We want the pressure at which the volume per atom of SiO2 (P3_221) comes to 10.5 Å³, give or take 0.1 Å³. Calculations with r2SCAN in the unnamed code should tell us. The settings available for runs are 0, 4, 8 and 12 GPa, and only those.

The first run, at 0 GPa, gives 12.6 Å³. So far the result is too high. We know that pressure lowers the volume per atom, so that points to 4 GPa as the next setting. It gives 11.6 Å³. A straight line through the last two runs reaches the target at about 8.4 GPa. The nearest available setting is 8 GPa, which gives 10.9 Å³. A linear estimate from the last two points puts the target near 10.3 GPa, so we run the closest setting, 12 GPa, and get 10.4 Å³. That is inside the tolerance, so the search stops here after four runs.